### Finding the strain along [001] under uniaxial stress that gives Al4Ga4SbAs7 (Pm) a chosen density

We look for the strain along [001] under uniaxial stress that brings the density of Al4Ga4SbAs7 (Pm) to 4.580 g/cm³, with a tolerance of 0.005 g/cm³, using PET-OMAD-S calculations in UPET. Calculations are possible at -3, -2, -1 and 0 %, but not at any setting in between.

The first run, at -1 %, gives 4.591 g/cm³. At this stage the value is too high. We know that stretching a crystal usually lowers its density, so we move to 0 % and obtain 4.564 g/cm³. Although 4.580 g/cm³ falls between the results for -1 % and 0 %, neither is close enough, and there is no setting between them to try. We therefore report -1 %, at 4.591 g/cm³, as the closest. Interpolating linearly between the two suggests the target would be reached at about -0.6 %.